Search over strain along [11-20] under uniaxial stress for a chosen density of GaN (wurtzite)

Search over strain along [11-20] under uniaxial stress for GaN (wurtzite): the density should come to 6.11 g/cm³ within 0.01 g/cm³. Calculations: PBEsol, Quantum ESPRESSO. Only the settings -1.2, 0, +1.2 and +2.4 % are open for runs.

The first run, at +2.4 %, gives 6.04 g/cm³. The value so far is too low. Since stretching a crystal usually lowers its density, the next setting is 0 %, which gives 6.11 g/cm³. That lies close enough to the target of 6.11 g/cm³, and the search stops here after two runs.